# Dependence of the maximum atomic spin moment of FeCo3 (Pmm2) on the biaxial strain in the (010) plane

At what biaxial strain in the (010) plane does the maximum atomic spin moment of FeCo3 (Pmm2) come to 2.37 μB, within 0.01 μB? To find out, calculations were run with optB86b-vdW in VASP 6.6.1. All structures had first been relaxed using PBE, and these calculations start from the relaxed geometries. Calculations are available only at the settings -3, -2, -1 and 0 %.

The first run, at 0 %, gives 2.45 μB. First run: extreme setting, value too high. Only the settings on one side remain, so -2 % comes next. Result: 2.37 μB. This meets the target of 2.37 μB within the tolerance, and the search concludes after two runs.